### Finding a crystal with a given formation energy among crystals that contain vanadium

In this example we search 16 crystals that contain vanadium for a formation energy of −3.138 eV/atom, allowing 0.090 eV/atom, and we calculate the formation energy of one candidate at a time with PBEsol in VASP 6.6.1.

From earlier calculations we already know the mean nearest-neighbour distance of each candidate, as listed in the following table.

```
candidate,mean nearest-neighbour distance (Å)
VZnCu2S4 (I-4),2.247
TaNbV4N6 (Amm2),2.069
LaLuV2O8 (I-4m2),1.817
TaVSe5 (P2/m),2.427
VCrB2 (Cm),1.968
NbVO4 (Pmma),1.859
V3Al3P8 (P-6),2.308
TiVO3 (cubic perovskite),2.054
HfVN2 (Imm2),2.130
TiTa2VSi4 (P2/m),2.478
Sr2VInO6 (P4/mmm),2.095
V2CdO6 (C2/m),1.784
TaVMoP3 (P3m1),2.419
NaLiVBiO6 (R3),1.954
VCu4O4 (I-4),1.875
V3WSi2 (Fmm2),2.455
```

Earlier results for crystals that contain vanadium show that those with a larger mean nearest-neighbour distance mostly have a higher formation energy, and this guides our choice among the candidates.

1. The first candidate is NaLiVBiO6, and the calculation gives a formation energy of −1.764 eV/atom.
2. Since the result is too high, LaLuV2O8 comes next. Its mean nearest-neighbour distance of 1.817 Å is smaller. The calculation gives −3.103 eV/atom.

That falls within the tolerance, so the search ends here with this crystal after two runs.